# Search over biaxial strain in the (001) plane for a target strain normal to the plane in CoSi2 (fluorite)

Calculations with PBEsol in CP2K were run to find the biaxial strain in the (001) plane that brought the strain normal to the plane of CoSi2 (fluorite) to -1.663 % within 0.200 %. The available runs covered -1.5, -0.75, +0.75 and +1.5 %, and nothing in between or beyond.

The starting point was +0.75 %. The result was -0.894 %. It was known that a crystal that is stretched in a plane usually gets thinner across it. As the current value was too high, the search moved to +1.5 %, which gave -1.725 %.

The tolerance was met, and the search ended here. The runs, interpolated, gave about +1.444 % as the setting for exactly -1.663 %.